### Finding a wanted maximum zone-centre phonon frequency without LO shift among crystals that contain tin

I sought, among 8 crystals that contain tin, a crystal with a maximum zone-centre phonon frequency without LO shift of 589 cm⁻¹ within 20 cm⁻¹. The maximum zone-centre phonon frequency without LO shift was computed with SevenNet-l3i5 in SevenNet, one candidate at a time. The following table summarises the mean nearest-neighbour distance of each candidate, taken from calculations carried out earlier.

| candidate | structure | mean nearest-neighbour distance (Å) |
|---|---|---|
| HfSnPb2O6 | Pmm2 | 2.16 |
| AgSn3 | Cmmm | 3.19 |
| Cu3Pt3SnSb | Pmm2 | 2.66 |
| Sr2SnPbO6 | P4/mmm | 2.24 |
| ZrHf2SnO8 | Pm | 2.07 |
| ThPtSn | half-Heusler | 2.95 |
| TaAlSn2O6 | P4/mmm | 2.09 |
| Cu3Rh3Sn2 | R-3m | 2.67 |

For crystals that contain tin, previous results indicate that the maximum zone-centre phonon frequency without LO shift is mostly lower when the mean nearest-neighbour distance is larger. This tells me which candidate to take next.

A first calculation, for HfSnPb2O6, gives 689 cm⁻¹.

As the value is too high, I went on to Sr2SnPbO6, whose mean nearest-neighbour distance of 2.24 Å is larger. The calculation gives 663 cm⁻¹.

Since the value exceeds the target, the next candidate should have a larger mean nearest-neighbour distance. I chose Cu3Pt3SnSb (2.66 Å) and obtained 180 cm⁻¹.

The search therefore ends without a match. Taken together with the rule I followed in choosing candidates, the results so far place the wanted crystal at a mean nearest-neighbour distance between 2.24 Å and 2.66 Å, yet none of the candidates I have not tried falls in that interval. The nearest result came from Sr2SnPbO6, at 663 cm⁻¹.